### Choice of a crystal with a prescribed effective hole mass from crystals that contain indium

The question here is which of 14 crystals that contain indium has an effective hole mass of 0.323 mₑ, within 0.020 mₑ. I calculated the effective hole mass for one candidate at a time with r2SCAN in GPAW. Earlier calculations provide the following values of the minimum direct gap for the candidates.

```
candidate    structure  minimum direct gap (eV)
BeIn2P2S         P-6m2                    0.782
Sr2TaInO6        Fm-3m                    4.898
AlInSe3            R-3                    0.871
AlInAg2Te4         I-4                    1.054
Sc3Al2InN6          Cm                    2.688
AlIn2SbAs2       I-4m2                    0.475
YInN2             C2/m                    1.840
In7As2P5            C2                    0.733
Al2InSbAs2       I-4m2                    1.137
Ga5In2As7           Cm                    0.551
InTlS2            R-3m                    1.594
Al2In3As3P2         Cm                    1.341
In6AsP5           C222                    0.864
AlIn2Sb2P        I-4m2                    0.647
```

Earlier results for crystals that contain indium show that those with a larger minimum direct gap mostly have a larger effective hole mass, and I used this to guide the choice.

A first calculation for Al2InSbAs2 gave 0.180 mₑ. With the result too low, a larger minimum direct gap was called for, and InTlS2 (1.594 eV) came next, giving 0.311 mₑ. Its value matches the target of 0.323 mₑ within the tolerance, so this is the crystal I was looking for.